Dependence of the band gap of BiVO4 (I4_1/amd) on pressure

The aim was to find the pressure at which the band gap of BiVO4 (I4_1/amd) reached 2.20 eV, within 0.02 eV. This was determined by calculations with WC in GPAW. The calculations used structures that had previously been relaxed with PBEsol. Only the settings 0, 3, 6, 9 and 12 GPa were accessible to the calculations.

The search began at 0 GPa, where the result was 2.44 eV. Because the opening run sat at an extreme of the range and its result exceeded the target, the search continued from the one side left open. Setting 3 GPa was tried next and yielded 2.31 eV. From a linear estimate based on the last two runs, the target was expected at about 5.5 GPa. The next run, at 6 GPa, gave 2.20 eV. This value satisfied the tolerance set for the target, and the search finished after three runs in total.